Biaxial strain in the (110) plane as a control on the Fermi velocity of HfN (rock salt)

This section traces a search for the biaxial strain in the (110) plane at which the Fermi velocity of HfN (rock salt) equals 10.689 ×10⁵ m/s, within 0.010 ×10⁵ m/s, based on PBE calculations performed in VASP 6.6.1. No settings other than -1.2, 0, +1.2 and +2.4 % were considered in the runs.

At 0 %, the initial run returns 10.637 ×10⁵ m/s.

As the result is too low and the direction of change is not yet known, a second calculation at -1.2 % follows, giving 10.689 ×10⁵ m/s. That result is close enough to the target, so no further runs are needed. In total the search took two runs.